## Tuning the density of CeAl2PbO6 (R32) through the biaxial strain in the (0001) plane

To find the biaxial strain in the (0001) plane at which CeAl2PbO6 (R32) attains a density of 7.851 g/cm³, within 0.020 g/cm³, we performed a series of SevenNet-l3i5 calculations with SevenNet. Since runs are possible only at -3.6, -2.4, -1.2 and 0 %, the answer is restricted to these values.

The first calculation, at 0 %, gives 7.455 g/cm³. It is known that stretching a crystal usually lowers its density. As the current result was too low, this pointed to -1.2 % as the next setting, and the run there gave 7.587 g/cm³.

Drawing a straight line through the last two points suggests that the target is reached at roughly -3.6 %. At the nearest available setting, -3.6 %, the calculation yields 7.859 g/cm³. This is close enough to the target of 7.851 g/cm³ to fall within the tolerance, which ended the search.